We search for the biaxial strain in the (100) plane that brings the density of Na2TiNiO4 (P2/m) to 4.116 g/cm³ within 0.006 g/cm³, using PBE in GPAW. We can run calculations only at -0.75, 0, +0.75 and +1.5 %.

The first run, at 0 %, gives 4.191 g/cm³. The current result is too high, and stretching a crystal usually lowers its density. The search therefore tries +1.5 % next and obtains 4.113 g/cm³. This is close enough to 4.116 g/cm³ to meet the tolerance, so no further runs follow.